Bi2SbS3 (P-3m1): steering its volume per atom with the pressure

Which pressure brings the volume per atom of Bi2SbS3 (P-3m1) to 22.66 Å³, give or take 0.03 Å³? Runs with LDA in VASP 6.6.1 settle it. The available runs cover 0, 0.5, 1, 1.5 and 2 GPa and nothing in between.

Starting from 0 GPa, the calculation gives 23.01 Å³. The value so far is too high. Since pressure lowers the volume per atom, the next setting to try is 1 GPa, which gives 22.66 Å³. The value meets the target of 22.66 Å³ within the tolerance. The search is complete after two runs.